# Dependence of the band gap of Rb2Se (antifluorite) on biaxial strain in the (001) plane

The question is which biaxial strain in the (001) plane brings the band gap of Rb2Se (antifluorite) to 2.212 eV, within 0.005 eV. It is answered by r2SCAN calculations carried out with VASP. Runs are available at -1.2, 0, +1.2 and +2.4 % and at no intermediate or further settings.

At 0 %, the first calculation gives 2.199 eV. Too low a value was obtained. With only one run the direction is unknown, so a second one is done at +2.4 %. It gives 2.121 eV. The value moved away from the target. The next run is therefore at -1.2 %, on the opposite side, and gives 2.212 eV. The result is within the tolerance, which ends the search. In total, three runs were needed.